### Matching a target mean nearest-neighbour distance within a set of crystals of three elements

Among 15 crystals of three elements, we look for a mean nearest-neighbour distance of 2.49 Å. A deviation of up to 0.04 Å is accepted. Candidates are calculated one by one with PET-OMat-S+D3(BJ), using UPET 0.3.1.

The table below gives the mean atomic mass of all candidates. These values are known beforehand.

```
candidate                   mean atomic mass (u)
CsCu2Cl3 (Cmcm)                             61.1
Zr3HfS8 (C2/m)                              59.1
ZnWO4 (P2/c)                                52.2
CdZnS2 (Ima2)                               60.5
Ge3Sn3N8 (R3)                               49.0
GeSnO4 (C2)                                 42.6
CsPbBr3 (cubic perovskite)                 116.0
AlInP2 (R3m)                                50.9
CsInTe3 (P2_1/c)                           126.1
SnSeS (P2_1/m)                              76.6
CdZnS2 (P3m1)                               60.5
Hg2TeSe (P3m1)                             151.9
TaBiBr8 (P2/m)                             102.9
CrSbO4 (Cmcm)                               39.6
Ga2In3As5 (R3m)                             85.9
```

Among crystals of three elements, earlier results link mean atomic mass and mean nearest-neighbour distance: those with a higher mean atomic mass mostly have a larger mean nearest-neighbour distance. This helps us pick.

The first candidate is Ge3Sn3N8. Its mean nearest-neighbour distance comes out at 1.90 Å.

The result is below the target. Next: a crystal with a higher mean atomic mass, namely TaBiBr8 (102.9 u). Result: 2.59 Å.

A straight line through the last two results reaches the target at a mean atomic mass near 95.1 u. The closest candidate still left is Ga2In3As5 (85.9 u), which gives 2.54 Å.

A straight line through the last two results puts the target at a mean atomic mass of about 68.9 u. Of the remaining candidates, SnSeS comes nearest (76.6 u). It gives 2.63 Å.

This is further from the target, not closer. So mean atomic mass does not explain everything. The search continues after SnSeS. Since the result is too high, we choose a crystal with a lower mean atomic mass. This is CsCu2Cl3, at 61.1 u. Its result is 2.50 Å.

The result is within the tolerance of the target. We have found the crystal.